The task was to find which of 11 crystals that contain nitrogen has a volume per atom of 9.62 Å³, within 0.20 Å³. The volume per atom was calculated for one candidate at a time with r2SCAN in VASP 6.6.1.

The table below gives the known mean atomic mass for every candidate.

| candidate | mean atomic mass (u) |
|---|---|
| HfN (zinc blende) | 96.25 |
| ScAl3N4 (P1) | 22.74 |
| MoN2 (P4/mbm) | 41.32 |
| SiN (wurtzite) | 21.05 |
| MgIn2N2 (R-3m) | 56.39 |
| GaN (CsCl type) | 41.87 |
| Cu3N (ReO3 type) | 51.16 |
| Si5CN8 (Pm) | 18.89 |
| BN (Cmm2) | 12.41 |
| Hf3N4 (Fd-3m) | 84.50 |
| In2PN (P3m1) | 68.66 |

The choice was guided by earlier results for crystals that contain nitrogen, among which a higher mean atomic mass mostly went with a larger volume per atom. The search started with In2PN, which gave 20.37 Å³. To bring the value down, a lower mean atomic mass was needed. BN, at 12.41 u, was calculated and returned 5.88 Å³. A straight-line estimate through the two latest results pointed to a mean atomic mass near 26.93 u. Among the candidates left, ScAl3N4 (22.74 u) was closest. Its result was 11.23 Å³. By linear estimate, the target corresponded to a mean atomic mass of about 19.63 u. Si5CN8 was the closest remaining match at 18.89 u and gave 9.71 Å³. The result met the target of 9.62 Å³ within the tolerance, so this was the crystal being sought.